## Tuning the maximum zone-centre phonon frequency without LO shift of ScInO3 (R3c) by biaxial strain in the (10-10) plane

I now ask what biaxial strain in the (10-10) plane brings the maximum zone-centre phonon frequency without LO shift of ScInO3 (R3c) to 597 cm⁻¹, allowing a tolerance of 1 cm⁻¹. To find out, I carried out a series of MACE-MPA-0 calculations in MACE. Calculations are available only at the following settings: -1, -0.5, 0, +0.5 and +1 %.

The run at −0.5 %, with which I began, gives 611 cm⁻¹. Being above the target, this result calls for a second run to establish the direction. At −1 % I obtain 615 cm⁻¹. On a linear estimate from the last two runs, the target lies at about +1.25 %. The next run was therefore at +1 %, which is as close as the settings allow, and it gives 597 cm⁻¹. This lies within the tolerance of the target, so I end the search here, after three runs.